The aim is to find the strain along [001] under uniaxial stress at which the phonon-limited electron mobility at 300 K along the stress of C (diamond) reaches 2680 cm²/(V s), to within 2 cm²/(V s). Calculations with PBEsol in Quantum ESPRESSO are used for this. For the mobility, the bands were fitted to HSE06 in VASP, and the electron–phonon couplings come from a GGA in Quantum ESPRESSO. The choice of setting is confined to -1, 0, +1 and +2 %.

The first run, at 0 %, gives 1880 cm²/(V s). The value is too low. With only one run the direction is unknown, so a second run follows at −1 %, giving 447 cm²/(V s). By a linear estimate the target lies at about +0.6 %. The nearest setting is +1 %, and it returns 2681 cm²/(V s). The result is close enough to the target, and no further runs are needed.